**Finding a crystal with a given shear modulus among crystals that contain nitrogen**

We search 8 crystals that contain nitrogen for one with a shear modulus of 52.2 GPa, within 3.0 GPa, computing candidates one by one with MACE-MPA-0 in MACE.

Known values of the formation energy, taken from earlier calculations, are given for all candidates in the table.

| candidate | structure | formation energy (eV/atom) |
|---|---|---|
| Hg2SiGeN4 | P3m1 | 0.380 |
| Hf5TiN6 | C2/m | -1.806 |
| Sc2Al2As3N | I4/mmm | -0.793 |
| Ta5W5N12 | P321 | -0.738 |
| ZrHf2VN4 | Cmmm | -1.576 |
| NbSiN2 | P3m1 | -0.790 |
| NaLi2C3N3O3 | Cm | -1.101 |
| Sc2InN3 | P-3m1 | -1.193 |

Earlier results for crystals that contain nitrogen show that those with a higher formation energy mostly have a lower shear modulus. This guides the choice of candidates.

1. A first run on NbSiN2 yields 101.6 GPa.
2. The value lies above the target. Next is Hg2SiGeN4, whose formation energy of 0.380 eV/atom is higher, and it gives 50.4 GPa.

Here the search ends, since this is the crystal that was looked for.